**Matching a target maximum zone-centre phonon frequency without LO shift within crystals of space group Cmmm**

Which of 12 crystals of space group Cmmm has a maximum zone-centre phonon frequency without LO shift of 378.71 cm⁻¹, within 20.00 cm⁻¹? Maximum zone-centre phonon frequency without LO shift is calculated one candidate at a time with PBEsol in the unnamed plane-wave code. Mean nearest-neighbour distance for each candidate, from earlier calculations:

| candidate | mean nearest-neighbour distance (Å) |
|---|---|
| W2MoS9 | 2.3197 |
| NbWSi2Ge2 | 2.6662 |
| Sc3InN4 | 2.2295 |
| SiGeSn2O8 | 1.8639 |
| Ti3PbO8 | 1.9653 |
| HfTi2Pb3O9 | 2.0876 |
| HfTaMo4 | 2.7281 |
| Ta2CuRu | 2.7345 |
| Ba2CaTi3O9 | 2.1144 |
| TiWC | 2.0589 |
| GaIn3P4 | 2.6442 |
| NbMoSi4 | 2.6397 |

In earlier results for crystals of space group Cmmm, the maximum zone-centre phonon frequency without LO shift is mostly lower when the mean nearest-neighbour distance is larger. This is used to pick candidates.

Beginning with HfTi2Pb3O9, the result is 802.89 cm⁻¹. This is too high, so a crystal with a larger mean nearest-neighbour distance is taken next: NbWSi2Ge2, whose mean nearest-neighbour distance is 2.6662 Å. It gives 363.12 cm⁻¹. This crystal lies within tolerance of the target, and the search is complete.